We wanted to find the biaxial strain in the (0001) plane at which the minimum optical phonon frequency of As (R-3m) came to 203 cm⁻¹, within 3 cm⁻¹, and answered this with r2SCAN+D3(BJ) calculations in GPAW. Calculations were limited to the settings -2.4, -1.2, 0, +1.2 and +2.4 %.

We began at 0 % and obtained 188 cm⁻¹. Too low, but one run alone did not reveal which way to move. A run at +2.4 % followed and gave 163 cm⁻¹. According to a straight line through the two latest points, the target lay near -1.4 %. A run at -1.2 %, as close to this as possible, gave 203 cm⁻¹. The result was close enough to 203 cm⁻¹, within the tolerance, and the search stopped here.